### Screening crystals that contain phosphorus for a chosen minimum direct gap

Target: a minimum direct gap of 0.618 eV (tolerance 0.040 eV) among 10 crystals that contain phosphorus. I run PBEsol in Quantum ESPRESSO 7.5 on one candidate after another.

From earlier calculations I already have the formation energy of each candidate:

```
candidate      structure  formation energy (eV/atom)
Ga4InAsP4            R3m                       -0.33
TaRuP       half-Heusler                       -0.54
PtP2                Pa-3                       -0.79
Ga2B3P5             Imm2                       -0.25
Ga2PN             Pmc2_1                       -0.34
Ga3InP4               Cm                       -0.34
Ga4As3P               Cm                       -0.32
BPC2              P222_1                        0.18
Ga5SbAs2P2            Cm                       -0.29
Al4AsP3            P-43m                       -0.54
```

For crystals that contain phosphorus, earlier results suggest that the minimum direct gap is mostly smaller where the formation energy is higher. I pick candidates on that basis.

I begin with PtP2 and get 1.558 eV.

Too high, so next a crystal with a higher formation energy: Ga2B3P5, at -0.25 eV/atom. It gives 0.600 eV.

This crystal meets the target of 0.618 eV, and the search is over.